At which pressure does the volume per atom of GaIn2Sb2As (P3m1) come to 31.871 Å³, within 0.200 Å³? Calculations with RPBE, run in the unnamed code, are used to settle this. Runs are possible only at the following settings: 0, 1.5, 3, 4.5 and 6 GPa.

At 0 GPa, the starting point, the result is 33.190 Å³.

The latest result is too high. The next setting is taken from the side indicated by the fact that pressure lowers the volume per atom, so the search proceeds to 3 GPa, where the value is 31.022 Å³.

A straight line through the last two runs reaches the target at about 1.8 GPa. The nearest available setting is 1.5 GPa, which gives 32.002 Å³.

With this, the target of 31.871 Å³ is met within the tolerance, and no further runs are needed.